Tuning the band gap of SnC (wurtzite) by biaxial strain in the (0001) plane

At what biaxial strain in the (0001) plane does the band gap of SnC (wurtzite) reach 1.102 eV, within 0.010 eV? To be settled by GLLB-SC calculations in GPAW 26.7.0. All crystal structures had first been relaxed with PBE. Possible settings for the runs: -0.75, 0, +0.75 and +1.5 % only.

Run 1, at +0.75 %, gives 1.131 eV.

That is above the target. With only one point the direction is unclear, so a second run at −0.75 %, giving 1.232 eV.

Drawing a straight line through the last two points puts the target near +1.18 %. The closest setting on offer is +1.5 %. Result: 1.056 eV.

Result: no setting found. +0.75 % and +1.5 % bracket the target of 1.102 eV but both miss it by more than the tolerance, and no setting lies between them. Best is +0.75 % (1.131 eV). Linear estimate for the target: about +1.04 %.